**Screening crystals of space group Imm2 that contain nitrogen for a target shear modulus**

Which of these 11 crystals of space group Imm2 that contain nitrogen has a shear modulus of 143.59 GPa, within 4.00 GPa? The shear modulus is calculated with PET-MAD-S 1.6 in UPET, one candidate at a time. Earlier calculations already give the volume per atom for every candidate, as listed here.

```
candidate     volume per atom (Å³)
ZrHfTiN3                    11.183
ScAlGaN3                     9.677
YSc2In2N5                   12.532
Ga3AsPN                     17.656
Ga2InAsN2                   15.956
Hf2NbCN2                    11.637
Al3AsPN                     17.166
In3AsPN                     22.637
Ti2MoCN2                     9.876
Zr2Hf2NbC3N2                12.132
GaIn4Sb3N2                  24.244
```

For crystals of space group Imm2 that contain nitrogen, earlier results point to a simple pattern: the volume per atom and the shear modulus tend to move in opposite directions. A larger volume per atom mostly means a lower shear modulus, and the choice follows from that. The first crystal calculated is Ga2InAsN2. Its shear modulus is 42.95 GPa. To bring the value up, a crystal with a smaller volume per atom is needed. ScAlGaN3, with a volume per atom of 9.677 Å³, gives 145.85 GPa. This crystal is within the tolerance, and the search is complete.